We search for the biaxial strain in the (001) plane at which the volume per atom of Nb2AlCu (Pmmm) equals 15.95 Å³ within 0.03 Å³, using PET-MAD-S 1.6 in UPET 0.3.1. Runs can only be done at -1, 0, +1 and +2 %. Nothing in between is available.

Starting at +1 %, the calculation returns 15.78 Å³.

So far the result is too low. It is known that stretching a crystal usually gives it more volume. This points to +2 % as the next setting, and it gives 15.95 Å³.

The target of 15.95 Å³ is met within the tolerance, and the search finishes after two runs.